I want to find which of the 10 films that contain phosphorus reaches an ionisation energy of 5.1 eV, within 0.1 eV. To answer this I calculate one candidate at a time with PBEsol in the unnamed code.

From earlier calculations I already have the band gap of every candidate. They are listed here.

| candidate | crystal structure | film | band gap (eV) |
|---|---|---|---|
| SrCaCu2P2(11-20) | P-3m1 | 4.0 Å | 0.883 |
| BaZn2P2(100) | I4/mmm | 4.0 Å | 1.189 |
| Ga2In2BiP3(010) | Cm | 4.1 Å | 1.439 |
| AlGa2In3As3P3(010) | Cm | 18.3 Å | 0.769 |
| AlGa4As3P2(100) | I-4m2 | 3.9 Å | 1.605 |
| Sr2ZnAsP(110) | Cmc2_1 | 16.3 Å | 0.727 |
| AlGa3InP5(11-20) | R3m | 7.8 Å | 1.217 |
| In2AsP(11-20) | R3m | 4.2 Å | 1.614 |
| AlGaInSb2P(110) | C222_1 | 11.5 Å | 0.720 |
| AlGa4InAs2P4(010) | Cm | 17.8 Å | 0.733 |

My choice follows a trend from earlier results for films that contain phosphorus: a larger band gap mostly means a higher ionisation energy.

The first calculation, for AlGa2In3As3P3(010), gives an ionisation energy of 4.9 eV.

Below the target, so next comes SrCaCu2P2(11-20), whose band gap is larger at 0.883 eV. It gives 3.5 eV.

Contrary to the rule, SrCaCu2P2(11-20) ends up further from the target. Band gap does not decide everything, and the search goes on. Since the result is below the target, I picked a crystal with a larger band gap: Ga2In2BiP3(010), at 1.439 eV. It gives 5.1 eV.

That matches the target of 5.1 eV, and the search ends after three runs.